Finding the thickness of a film with (010) faces that gives PtGe2 (Pnnm) a chosen mean nearest-neighbour distance

At which thickness of a film with (010) faces does the mean nearest-neighbour distance of PtGe2 (Pnnm) reach 2.4774 Å, within 0.0008 Å? Calculations with PBEsol in GPAW 26.7.0 answer this. The available settings are 6.2, 9.3, 12.4 and 15.5 Å, and no others can be run.

Starting at 6.2 Å, the calculation gives 2.4665 Å. The result of the first run, taken at an end of the available settings, is too low. This leaves the settings on one side only. With 12.4 Å, the calculation gives 2.4797 Å. The results at 6.2 Å and 12.4 Å bracket the target. The next run is at 9.3 Å, in between, and gives 2.4769 Å. That meets the target within the tolerance, so the search finishes with three runs.